**Finding the pressure that gives CuRuWMo (Pmm2) the right density**

The aim here is to find the pressure at which the density of CuRuWMo (Pmm2) reaches 13.389 g/cm³, within 0.030 g/cm³. Calculations with PET-MAD-S 1.6 in UPET 0.3.1 provide the answer. Runs are available at 0, 2.5, 5, 7.5 and 10 GPa and at no other settings.

A first calculation at 0 GPa yields 13.026 g/cm³.

So far the result is too low. Physics offers a guide here: pressure raises the density. Following that hint, the next run uses 2.5 GPa and yields 13.157 g/cm³.

A linear estimate from the last two runs points to roughly 6.9 GPa, so the next run uses the nearest available setting, 7.5 GPa, and yields 13.408 g/cm³.

This result is close enough to the target of 13.389 g/cm³, and the search stops.

Gathered in one place, the runs look like this, listed from first to last.

```
pressure (GPa)	density (g/cm³)
0	13.026
2.5	13.157
7.5	13.408
```